# Reaching a wanted density in Ba3PbO (Pm-3m): a scan of the biaxial strain in the (001) plane

Using PBEsol in Quantum ESPRESSO, we search for the biaxial strain in the (001) plane that gives Ba3PbO (Pm-3m) a density of 6.657 g/cm³, within 0.010 g/cm³. At settings other than -2.4, -1.6, -0.8 and 0 %, no runs could be done.

We start at 0 %, which gives 6.584 g/cm³. Up to this point the value was too low. It is known that stretching a crystal usually lowers its density, so the search moved to −0.8 % and obtained 6.659 g/cm³.

This is within the tolerance, so the search ended after two runs. If the runs are interpolated, the setting for exactly 6.657 g/cm³ is about −0.779 %.